**A worked search through crystals that contain bismuth for a given maximum zone-centre phonon frequency without LO shift**

Among 11 crystals that contain bismuth, the one with a maximum zone-centre phonon frequency without LO shift of 575 cm⁻¹ is to be found, to within 30 cm⁻¹. The candidates are calculated one at a time in MACE with MACE-MPA-0.

Earlier calculations have provided the volume per atom of all candidates. They are collected in the following table.

```
candidate,volume per atom (Å³)
Sr2RuBiO6 (Fm-3m),15.18
Ca3BiPO7 (I4mm),14.50
TiAl2BiO6 (P4/mmm),10.43
Ga3BiSbP (Cm),27.21
KHf2BiO6 (I-42m),13.78
Li2BiSbO6 (P4/m),12.45
Y4Bi3Sb (Pm-3m),31.49
NaLuBiI (P4/mmm),31.58
In2CdGeBi4 (I-42m),37.58
RbBiSe2 (R-3m),33.09
Al2In3BiAs4 (R3m),28.62
```

Among crystals that contain bismuth, a larger volume per atom has mostly been found together with a lower maximum zone-centre phonon frequency without LO shift in earlier results. The search is guided by this rule.

A value of 160 cm⁻¹ is obtained for In2CdGeBi4, the first candidate. This result is too low, so a crystal with a smaller volume per atom is chosen next: Ga3BiSbP, whose volume per atom is 27.21 Å³. It gives 328 cm⁻¹. By a linear estimate through the last two points, a volume per atom of about 11.96 Å³ would be needed. Of the candidates not yet calculated, Li2BiSbO6 comes nearest, at 12.45 Å³, and its result is 754 cm⁻¹. The result lies above the target. For this reason Sr2RuBiO6 is taken next, as its volume per atom is larger (15.18 Å³). A value of 664 cm⁻¹ is obtained. The search ends without a match. From the results obtained so far and the rule used to guide the search, the wanted crystal is expected to have a volume per atom between 15.18 Å³ and 27.21 Å³, but none of the untried candidates falls in that range. The closest result, 664 cm⁻¹, was obtained for Sr2RuBiO6.